**Finding the pressure that gives NiPdGe2 (P2_1/m) a specified lattice parameter c**

At which pressure does the lattice parameter c of NiPdGe2 (P2_1/m) come to 6.133 Å, within 0.010 Å? Calculations with BEEF-vdW, carried out in VASP, are used to answer this. Runs are possible at 0, 3, 6 and 12 GPa, and at no intermediate or other setting.

The initial calculation at 0 GPa yields 6.161 Å.

With the value too high, the choice of the next setting follows from physics: pressure usually shortens the lattice parameters. The run at 6 GPa gives 6.052 Å.

Since the results at 0 GPa and 6 GPa enclose the target, 3 GPa is chosen next, between the two. The result is 6.108 Å.

The search ends without a setting that reaches 6.133 Å within the tolerance. Between the neighbouring settings 0 GPa and 3 GPa the target is crossed, but neither result is close enough. Of the two, 3 GPa comes closest with 6.108 Å. Interpolating linearly gives about 1.6 GPa.